The aim is to find the biaxial strain in the (001) plane for which AlAs (zinc blende) has a minimum optical phonon frequency of 356.25 cm⁻¹, with a tolerance of 0.30 cm⁻¹. Each run is a calculation with WC in GPAW 26.7.0. Calculations are available only at the following settings: -1, -0.5, +0.5 and +1 %.

Starting at -1 %, we obtain 357.14 cm⁻¹. The first run was made at an extreme setting, and the result was above the target. Only one side of the range is left to try. With -0.5 % the value is 355.54 cm⁻¹. For the settings available, 356.25 cm⁻¹ cannot be hit. It lies between the results of the neighbouring settings -1 % and -0.5 %, and neither is within the tolerance. The nearest result is 355.54 cm⁻¹, from -0.5 %. Drawing a straight line between the two gives about -0.72 % for the target.